### The band gap of crystals that contain silicon: looking for a match

Among 13 crystals that contain silicon, we are looking for one whose band gap is 1.6 eV, to within 0.2 eV. Each candidate is calculated in turn with HSE03 in VASP 6.6.1. For the geometry, we relied on structures that had already been relaxed with PBE. The following table gives the known mean atomic mass for every candidate.

| candidate | structure | mean atomic mass (u) |
|---|---|---|
| HfTiSi2O8 | Cmmm | 34.21 |
| Na4SiCO6 | C2 | 19.00 |
| La3Si2N3O4 | Immm | 48.24 |
| HfSiO4 | C2 | 45.10 |
| Si2Ge | P3m1 | 42.93 |
| SiO2 | P3_221 | 20.03 |
| Ti3SiO8 | Immm | 24.97 |
| SiGe | Imm2 | 50.36 |
| Si3GeN4O2 | P1 | 24.49 |
| SiGe | zinc blende | 50.36 |
| WSi2 | P6_422 | 80.00 |
| SiGe3 | R-3m | 61.49 |
| SiGeSn2O8 | C2/m | 38.84 |

Earlier results for crystals that contain silicon show that those with a higher mean atomic mass mostly have a smaller band gap. We use this to guide the choice among the candidates.

Starting with Na4SiCO6, we find a band gap of 4.4 eV. The value lies above the target, so we turn to Si2Ge, whose mean atomic mass of 42.93 u is higher. It comes out at 0.6 eV. Joining the last two results with a straight line points to a mean atomic mass of about 36.63 u. Among the remaining crystals, SiGeSn2O8 is closest with 38.84 u. It yields 2.7 eV. Here the search stops. If we follow the rule that guided it and take the results so far into account, the wanted crystal should have a mean atomic mass no lower than 38.84 u and no higher than 42.93 u. No untried candidate lies in that interval. Our closest result was for Si2Ge, which gave 0.6 eV.